Crystals that contain cadmium: locating a target effective electron mass

The task is to find a crystal with an effective electron mass of 0.28 mₑ, within 0.02 mₑ, among 12 crystals that contain cadmium. The effective electron mass of each candidate is computed separately with PBE in VASP. These calculations start from structures relaxed with PBEsol.

The table lists the band gap of every candidate, taken from earlier calculations.

| candidate | structure | band gap (eV) |
|---|---|---|
| AlGaCdS4 | I-4 | 2.5 |
| MgZnCdO3 | P3m1 | 0.6 |
| ZnCdSi2Se6 | R3 | 0.5 |
| CdCO3 | R-3c | 2.9 |
| Li2CdSnS4 | Pmn2_1 | 2.1 |
| Mg2ZnCdO4 | P3m1 | 1.0 |
| Li2CdSiSe4 | I-4 | 2.5 |
| ZnCdMo2O8 | P2 | 2.3 |
| MgAl4CdO8 | F-43m | 3.7 |
| HfCd2SnO6 | P4/m | 1.1 |
| MnCdTeSe | Cm | 0.5 |
| ZnCd3HgTe5 | Cm | 0.5 |

Earlier results for crystals that contain cadmium show that those with a larger band gap mostly have a larger effective electron mass. This guides the choice of the next candidate.

We begin with MnCdTeSe and obtain 0.15 mₑ.

The result is below target, so a larger band gap is called for. Mg2ZnCdO4 has 1.0 eV and comes out at 0.24 mₑ.

The line through the two most recent results reaches the target near a band gap of 1.2 eV. We take HfCd2SnO6 (1.1 eV) and obtain 0.22 mₑ.

The rule of thumb fails for HfCd2SnO6: its result is further from the target. The band gap does not account for everything, so the search goes on. Since the value falls short of the target, the search moves to ZnCdMo2O8, whose band gap of 2.3 eV is larger. Its result is 1.50 mₑ.

This result is too high. A crystal with a smaller band gap is tried next. That is Li2CdSnS4, with a band gap of 2.1 eV. It gives 0.27 mₑ.

This is the required crystal. The search took five runs.